# Setting the electron affinity of WMoSe2S2 (single layer) through the choice of biaxial strain in its plane

The aim is the biaxial strain in its plane that brings the electron affinity of WMoSe2S2 (single layer) to 3.882 eV, within 0.010 eV. Calculations with PBEsol in VASP answer this. Calculations are available only at -0.8, 0, +0.8 and +1.6 %.

Starting at 0 %, the result is 3.748 eV. The result is below the target. To find the direction, a second run is made at -0.8 %, which gives 3.720 eV. Reversing direction, the run at +0.8 % gives 3.878 eV, as the last step had moved away from the target. This meets the target within tolerance, which ends the search.